# A crystal with a set mean nearest-neighbour distance, sought among crystals that contain bismuth

A search is made among 13 crystals that contain bismuth for a mean nearest-neighbour distance of 2.92 Å, within 0.05 Å. One candidate at a time is calculated, with PBE+rVV10L in VASP 6.6.1. For guidance, the already known mean atomic mass of every candidate is tabulated below.

\begin{tabular}{lr}
\hline
candidate & mean atomic mass (u) \\
\hline
Bi2SbSe3 (P3m1) & 129.44 \\
KHf2BiO6 (P4/mmm) & 70.11 \\
CoBiO3 (P4mm) & 63.18 \\
Bi2SbTe3 (P3m1) & 153.75 \\
Bi2SbS3 (P3m1) & 105.98 \\
BiSbTe3 (R3m) & 142.71 \\
AlGaBi2 (R3m) & 128.67 \\
Bi5Sb3 (R3m) & 176.27 \\
InBi (Pmmn) & 161.90 \\
Zn2BiBr (R3m) & 104.91 \\
GeBi2Te2Se2 (R3m) & 129.10 \\
Ba2Ag2BiAs (P-6m2) & 129.05 \\
LiBiO3 (R-3c) & 52.78 \\
\hline
\end{tabular}

Previous results for crystals that contain bismuth indicate that a higher mean atomic mass mostly comes with a larger mean nearest-neighbour distance. Candidates were chosen with this in mind.

The first candidate is CoBiO3, with a mean nearest-neighbour distance of 1.97 Å. To bring the result up, Bi2SbTe3 is calculated next, with a higher mean atomic mass of 153.75 u. It gives 3.10 Å. A linear estimate from the last two results places the target near a mean atomic mass of 139.32 u. The closest remaining candidate, BiSbTe3 at 142.71 u, gives 3.08 Å. To bring the result down, AlGaBi2 is calculated next, with a lower mean atomic mass of 128.67 u. It gives 2.77 Å. A straight line through the last two results puts the target at a mean atomic mass of about 135.46 u. Of those left, Bi2SbSe3 comes nearest (129.44 u) and gives 2.93 Å. The crystal sought has been found.